We want to find the biaxial strain in the (001) plane at which the density of LaS (rock salt) reaches 5.893 g/cm³, within 0.010 g/cm³. We answer this with calculations using PBEsol in the unnamed plane-wave code. Only the following settings are possible for the runs: -2.4, -1.6, -0.8 and 0 %.

At 0 %, the first run gives 5.803 g/cm³.

The result was too low, so the setting had to change. From physics, stretching a crystal usually lowers its density. This points to -0.8 %, which gave 5.887 g/cm³.

So the target of 5.893 g/cm³ is met within the tolerance. It took two runs.